Target: a band gap of 1.7 eV, within 0.1 eV, among 9 crystals of four elements. Each candidate is calculated in turn with LDA in GPAW. Relaxation of the crystal structures had been carried out with r2SCAN beforehand.

The mean atomic mass of every candidate is already known and is listed below.

```
candidate    structure  mean atomic mass (u)
TiSi2GeO8          P-1                 25.39
YGaIn2N4            Pm                 55.54
Zr2Ta5NbSi4       Cmm2                107.70
Li2ScSbS4         C2/m                 38.60
Ba3HfTi2O9        Pmm2                 55.35
Ge3SnTe2S2      P4/mmm                 81.99
NaLiMg2F6         Amm2                 19.25
NaSc2FeO6          R-3                 26.47
AlInAsP           P3m1                 61.92
```

Within crystals of four elements, the mean atomic mass and the band gap have tended to move in opposite directions: those with a higher mean atomic mass mostly have a smaller band gap. This informs the choice.

NaSc2FeO6 was calculated first and gives 0.8 eV. The value is below target. A lower mean atomic mass should help, so NaLiMg2F6 (mean atomic mass 19.25 u) was run next and gives 6.9 eV. From the last two results, a linear estimate calls for a mean atomic mass of roughly 25.40 u. Next is TiSi2GeO8, with 25.39 u, returning 1.6 eV. The crystal meets the requirement, so no further candidates are checked. Total: three runs.